## Search among crystals that contain tin for a wanted band gap

Calculations with MS2 (VASP) were run on one candidate after the other to find which of 12 crystals that contain tin has a band gap of 0.64 eV, with a tolerance of 0.10 eV. Before these calculations, the structures had been relaxed with r2SCAN. Below, the candidates are listed together with their mean atomic mass, which is known beforehand.

| candidate | structure | mean atomic mass (u) |
|---|---|---|
| SiGe4Sn3 | P3m1 | 84.34 |
| PtSn4 | Ccce | 133.98 |
| RbSn2Sb3O12 | R-3 | 48.90 |
| BeAg2SnS4 | I-42m | 58.96 |
| CdSn2Pb3Se6 | Cmmm | 120.44 |
| Mg2GeSnO6 | R3 | 33.59 |
| HfSnSe4 | Imma | 102.18 |
| Cd3SnS4 | Pm-3m | 73.02 |
| SiSn | wurtzite | 73.40 |
| ZrHfSn2S8 | C222 | 63.63 |
| Hf3SnO8 | I2_12_12_1 | 65.18 |
| ZrSi4Ge2SnO16 | Cm | 30.15 |

In earlier results for crystals that contain tin, a higher mean atomic mass usually came with a smaller band gap. Candidates were selected with this in mind.

For RbSn2Sb3O12, the first candidate, the result is 2.16 eV.

The value lies above the target. The search therefore moves to SiGe4Sn3, whose mean atomic mass of 84.34 u is higher, and obtains 0.00 eV.

From a straight line through the two most recent results, the target corresponds to a mean atomic mass of roughly 73.84 u. The nearest remaining candidate, SiSn (73.40 u), gives 0.64 eV.

This matches 0.64 eV within the tolerance, and the search ends with this crystal.